# Solution: choosing one of the crystals that contain silicon by its band gap

Question: which of these 11 crystals that contain silicon reaches a band gap of 3.79 eV, within 0.20 eV? I answer it by calculating candidates one by one with r2SCAN in VASP.

From earlier calculations, the candidates have the following mean nearest-neighbour distances.

```
candidate             mean nearest-neighbour distance (Å)
Si2GeSnS8 (P3)                                      2.150
ScInSiGeO7 (P1)                                     1.753
V4Co4Si3Sn (P-43m)                                  2.347
Ti3VSi4 (Pm)                                        2.455
Nb2SiN (P4/mmm)                                     2.389
WSiSn2O8 (R3m)                                      1.756
ZrSi2Ge2C (Imm2)                                    2.110
CdSiAsP (I2_12_12_1)                                2.367
Si3Ge2Sn (Cm)                                       2.424
CdCuSiGeO6 (R3)                                     1.869
Si3Ge3N8 (P-6)                                      1.762
```

I choose using a trend from earlier results for crystals that contain silicon: where the mean nearest-neighbour distance is larger, the band gap is mostly smaller.

For Ti3VSi4, my first candidate, I obtain 0.00 eV. To bring the value up I need a smaller mean nearest-neighbour distance, so I calculate ScInSiGeO7 (1.753 Å) and find 3.99 eV. That matches the target of 3.79 eV within the tolerance, so I stop here.